For Pb3Te2Se (P-3m1), the pressure is varied until the volume per atom equals 31.941 Å³ within 0.100 Å³. All runs use PBE in Quantum ESPRESSO. No settings other than 0, 1, 2 and 3 GPa are available for runs.

A first run at 0 GPa gives 33.443 Å³. The value so far is too high. Since pressure lowers the volume per atom, 1 GPa was run next. It gave 32.680 Å³. A straight line through the last two runs reaches the target at about 2.0 GPa. The nearest available setting, 2 GPa, gives 32.001 Å³. This result lies within the tolerance, so no further runs are needed. Total: three runs.